## Biaxial strain in the (001) plane that gives Mn3AgN (P-4m2) the wanted maximum atomic spin moment

This run series determines the biaxial strain in the (001) plane at which the maximum atomic spin moment of Mn3AgN (P-4m2) reaches 3.307 μB, within 0.007 μB. Each run is a PBE calculation in SIESTA. Calculations are restricted to the settings -1.5, -1, -0.5 and 0 %.

A first calculation is made at 0 %. It returns 3.361 μB. The first run used the setting at one end of the range, and its value is too high. Only settings on one side of it remain. The next run uses -0.5 %. It gives 3.326 μB. The linear estimate through the two latest points is -0.77 %. Rounded to an available setting, this is -1 %. The calculation there gives 3.290 μB. Between -1 % and -0.5 % there is no further setting to try. The target of 3.307 μB falls between their two results, but both miss the tolerance. The best available setting is -1 %, which gives 3.290 μB. A linear estimate puts the target at roughly -0.76 %.

Each run of the workflow has one row in the table below. The rows keep the order of the runs.

| strain (%) | max. spin moment of an atom (μB) |
|---|---|
| 0 | 3.361 |
| -0.5 | 3.326 |
| -1 | 3.290 |